# Adjusting the biaxial strain in the (10-10) plane to set the volume per atom of AlN (wurtzite)

Calculations with PBE in VASP were made to find at which biaxial strain in the (10-10) plane the volume per atom of AlN (wurtzite) would come to 10.526 Å³, with a tolerance of 0.020 Å³. Calculations could be performed at -2.4, -1.6, -0.8 and 0 %, and at these settings alone.

The first run, at 0 %, gave 10.631 Å³. The value obtained so far was too high. Since stretching a crystal usually gives it more volume, the next run used -1.6 %, which gave 10.396 Å³. The last two runs, joined by a straight line, pointed to about -0.71 %. The next run was therefore made at -0.8 %, the nearest setting available, and gave 10.513 Å³. With this value inside the tolerance, the search was complete after three runs.